The share of S replaced by Se at which the mean nearest-neighbour distance of Cu3AsS4 (P-43m) equals 2.320 Å within 0.008 Å is sought. Calculations are carried out with HSE06 in the unnamed plane-wave code. Runs are possible at the following settings only: 0, 25, 50, 75 and 100 %.

Starting at 0 %, the first result is 2.257 Å. With the first run made at a limit of the range and its value too low, settings on only one side are left for consideration. 50 % is selected next. The result is 2.302 Å. The last two runs are joined by a straight line, which meets the target at roughly 70 %. A run at 75 %, the nearest available setting, yields 2.325 Å. This is within the tolerance around the target of 2.320 Å, and the search is ended after three runs.

A complete record of the runs is given in the following table, ordered as they were performed.

```
share replaced (%)  mean nearest-neighbour distance (Å)
0                                                 2.257
50                                                2.302
75                                                2.325
```